Which of 9 crystals of space group P4/mmm has a c-axis product of resistivity and mean free path of 24.8 ×10⁻¹⁶ Ω m², within 0.8 ×10⁻¹⁶ Ω m²? To find out, I calculated the c-axis product of resistivity and mean free path of the candidates one at a time with r2SCAN in the unnamed code. The table below lists the Fermi velocity of each candidate, as known from earlier calculations.

| candidate | mean Fermi velocity (×10⁵ m/s) |
|---|---|
| Ti2InW | 3.603 |
| Al2RhIr | 4.786 |
| Al2NiRu | 5.508 |
| Nb2CuRu | 3.229 |
| InNiCu2 | 6.295 |
| Cu2RuMo | 3.612 |
| NbIrRu2 | 4.898 |
| MgZn2Cu | 12.331 |
| HfTiGe2 | 4.060 |

Earlier results for crystals of space group P4/mmm show that those with a higher Fermi velocity mostly have a smaller c-axis product of resistivity and mean free path. I used this to guide the choice of candidates.

The search began with Al2NiRu, which gave 18.0 ×10⁻¹⁶ Ω m². The result being too low, the next candidate was Ti2InW, which has a lower Fermi velocity (3.603 ×10⁵ m/s). It gave 14.4 ×10⁻¹⁶ Ω m². This went against the rule of thumb: with Ti2InW, the value moved further from the target. Evidently the Fermi velocity is not the only factor, and I continued. As the value was too low, I moved to Nb2CuRu, whose Fermi velocity of 3.229 ×10⁵ m/s is lower. It gave 25.0 ×10⁻¹⁶ Ω m². This is the crystal sought. The search took three runs in total.